# Screening films that contain sulfur for a chosen electron affinity

The task: among 11 films that contain sulfur, find one with an electron affinity of 4.4 eV, give or take 0.1 eV. Each candidate is calculated separately with PBEsol, using VASP 6.6.1. For each candidate, the band gap is known from earlier calculations and is shown in the table.

| candidate | crystal structure | film | band gap (eV) |
|---|---|---|---|
| MgS(110) | rock salt | 3.7 Å | 2.1 |
| Zn3BeSeS3(11-20) | R3m | 3.8 Å | 3.1 |
| Cu2SiS3(110) | Cmc2_1 | 10.9 Å | 1.0 |
| CaYAsS(110) | P4/mmm | 5.7 Å | 0.7 |
| Pb2TeS(110) | P4/mmm | 9.4 Å | 0.2 |
| CdHgS2(10-10) | P6_3mc | 10.8 Å | 0.7 |
| InAgS2(110) | I-42d | 8.2 Å | 1.2 |
| SnSO(001) | P2_13 | 5.7 Å | 0.6 |
| Cd2TeS(11-20) | P3m1 | 8.7 Å | 1.6 |
| Sn2Pb3Se4S(11-20) | R3m | 4.2 Å | 1.3 |
| NaBiS2(010) | Fdd2 | 5.8 Å | 1.0 |

For films that contain sulfur, earlier results show the band gap and the electron affinity mostly moving in opposite directions, so a larger band gap suggests a smaller electron affinity. That guides our choice.

First up is CdHgS2(10-10), with a result of 5.0 eV.

Too high a result points to a larger band gap, and Sn2Pb3Se4S(11-20), at 1.3 eV, is calculated next, yielding 3.4 eV.

This is too low, so a crystal with a smaller band gap is chosen next: Cu2SiS3(110), with a band gap of 1.0 eV. It gives 4.3 eV.

So this crystal is the one we were looking for.